The question addressed here is the share of Ag replaced by Na needed for the density of AgF (rock salt) to reach 6.173 g/cm³ within 0.200 g/cm³. It is answered by PBEsol calculations run in VASP 6.6.1. Calculations are available only at 0, 25, 50, 75 and 100 %.

The initial run is made at 50 % and gives 5.045 g/cm³.

The value falls short of the target, but one run alone does not reveal the direction to go. A second run at 25 % gives 6.144 g/cm³.

The value falls within the tolerance, which ends the search after two runs.